Finding the biaxial strain in the (0001) plane at which SiC (P3m1) reaches a given band gap

Problem: find the biaxial strain in the (0001) plane for which the band gap of SiC (P3m1) equals 2.088 eV within a tolerance of 0.020 eV. Calculations use PBE0@PBE in GPAW. These calculations start from structures relaxed with PBEsol. Consider only -1.5, -0.75, 0, +0.75 and +1.5 %, since runs at any other setting are not possible here.

Start with 0 %. The result is 2.049 eV.

The value is below the target, and a single point gives no direction. We therefore try +0.75 %, which gives 2.145 eV. The target 2.088 eV is bracketed by the adjacent settings 0 % and +0.75 %, but no setting gives a result within the tolerance. Of the two, 0 % is closer, at 2.049 eV. A linear estimate places the target at about +0.30 %.